This entry determines the biaxial strain in the (001) plane at which Al4Sb3As (I-42m) attains a volume per atom of 28.221 Å³, within a tolerance of 0.060 Å³. The calculations use PBEsol and were run in VASP. Only the settings -2.4, -1.2, 0, +1.2 and +2.4 % are accessible to calculation.

The search begins at 0 %, where the value obtained is 27.596 Å³. At this stage the result is too low. It is known that stretching a crystal usually gives it more volume, and the search therefore moves to +2.4 %, where the value is 28.212 Å³. The result is thus close enough to the target, and the search is complete after two runs.